Search among crystals that contain tellurium for a specified value of the minimum direct gap

Calculations with LDA in FLEUR are used to find, among 14 crystals that contain tellurium, a crystal whose minimum direct gap equals 3.35 eV to within 0.10 eV. Only one candidate is calculated at a time. The structures used here were obtained from a previous relaxation with PBEsol.

The mean atomic mass of each candidate is already known and is listed in the following table.

| candidate | structure | mean atomic mass (u) |
|---|---|---|
| KLiTe | P4/nmm | 57.88 |
| K2TeCl6 | Fm-3m | 46.50 |
| GeSnTe2 | Cm | 111.63 |
| Y2TeO2 | I4/mmm | 67.48 |
| ZnCd2Te2S | I-4m2 | 96.24 |
| K2Te | antifluorite | 68.60 |
| BaTe3 | P-42_1m | 130.03 |
| Al6TeO12 | R-3 | 25.34 |
| Ge2Pb3Te5 | R-3m | 140.49 |
| KLaTe2 | R-3m | 108.30 |
| K4SnTe4 | P-43m | 87.28 |
| Rb2PtTe2 | Immm | 124.24 |
| TlBiTe2 | R-3m | 167.14 |
| Cd3TeSeS | Imm2 | 95.98 |

Among crystals that contain tellurium, earlier results indicate that the minimum direct gap is mostly smaller where the mean atomic mass is higher. This trend was used in selecting candidates.

The calculation for KLaTe2, chosen as the first candidate, gives 2.01 eV.

With the result below the target, KLiTe is selected next for its lower mean atomic mass of 57.88 u. This yields 2.35 eV.

As the value falls short of the target, a candidate with a lower mean atomic mass is chosen, namely Al6TeO12 (25.34 u), which yields 3.40 eV.

As this value lies within the tolerance of the target, the search among the crystals was concluded with this candidate.